# Finding a target volume per atom among crystals of space group I4/mmm

Among 12 crystals of space group I4/mmm, which one has a volume per atom of 11.0 Å³ (within 0.5 Å³)? We compute candidates singly with PET-OMat-S in UPET.

The candidates and their known mean atomic masses:

| candidate | mean atomic mass (u) |
|---|---|
| BaMnAsP | 75 |
| ZrV4N5 | 37 |
| TaPd3 | 125 |
| TiNb2CN2 | 46 |
| MnNi2 | 57 |
| La3Ni2B2N3 | 60 |
| Nb3CN2 | 53 |
| TiGa5Cu2 | 65 |
| Be12Co | 13 |
| BaAg2S2 | 83 |
| NiW2 | 142 |
| Al6Ir | 51 |

For crystals of space group I4/mmm, earlier results link a higher mean atomic mass mostly to a larger volume per atom. We pick candidates with this in mind.

We start with Al6Ir, which gives 15.8 Å³. We need a lower mean atomic mass and take Be12Co, with 13 u. It returns 8.0 Å³. A straight line through the last two results places the target at a mean atomic mass of about 28 u. Among the remaining candidates, ZrV4N5 comes nearest, with 37 u, and gives 9.6 Å³. We need a higher mean atomic mass and take TiNb2CN2, with 46 u. It returns 10.9 Å³. With this the target 11.0 Å³ is reached, and this crystal is our answer. The search uses four runs.